You wanted to know at which biaxial strain in the (001) plane Ge2SiN4 (P2_1/m) has a band gap of 4.47 eV, to within 0.03 eV. I ran HSE06@PBE in GPAW at several settings to find out. All structures had been relaxed beforehand with LDA. The setup allows runs at 0, +1, +2 and +3 %, but not at any other setting.

First I tried 0 % and got 4.62 eV. After the first result came back too high at an end of the range, the search could only go one way. +1 % was next in line and returned 4.47 eV. With that, the target of 4.47 eV is met within the tolerance, and the search is done.